### Locating the biaxial strain in the (0001) plane at which HfNbO4 (R-3m) reaches the wanted density

This search fixes the biaxial strain in the (0001) plane for which HfNbO4 (R-3m) reaches a density of 9.178 g/cm³, give or take 0.010 g/cm³. Calculations: PBEsol, VASP 6.6.1. The only settings we can calculate are -3, -2, -1 and 0 %.

At 0 % the calculation returns 8.983 g/cm³. The current value is too low. Because stretching a crystal usually lowers its density, the search continues with -1 % and gets 9.043 g/cm³. We fit a straight line to the last two runs, which hits the target near -3.3 %. The run at -3 %, closest to that, gives 9.181 g/cm³. That is within the tolerance. The search takes three runs in total.

The following table collects the runs above in chronological order.

| strain (%) | density (g/cm³) |
|---|---|
| 0 | 8.983 |
| -1 | 9.043 |
| -3 | 9.181 |